We want to find the pressure at which Al4CuPt (P4/mmm) has a lattice parameter a of 4.1976 Å, give or take 0.0040 Å. To get there, we run PBE in CP2K. We can only run it at 0, 2, 4 and 6 GPa, so those are the settings to pick from.

At 4 GPa, the result is 4.1694 Å. So far the result is too low. The physics helps here: pressure usually shortens the lattice parameters. Following that, we pick 0 GPa, which comes out at 4.2296 Å. If you draw a straight line through the last two points, it reaches the target near 2.1 GPa. So we go to 2 GPa, the closest available, and get 4.1980 Å. So we're within the tolerance, and that ends the search.